Target Drude plasma energy of ScAs (rock salt) and the biaxial strain in the (001) plane that yields it

For ScAs (rock salt), we vary the biaxial strain in the (001) plane until the Drude plasma energy matches 2.931 eV within 0.020 eV. All runs use PBEsol in the unnamed code. The available settings are limited to -2.4, -1.2, 0, +1.2 and +2.4 %.

At -1.2 %, the first calculation yields 3.234 eV.

This is too high, and a single run does not show which way to go, so we add a run at 0 %. It gives 3.131 eV.

A linear estimate from the last two runs places the target near +2.3 %. We run the closest available setting, +2.4 %, and obtain 2.942 eV.

This value is within the tolerance, which ends the search.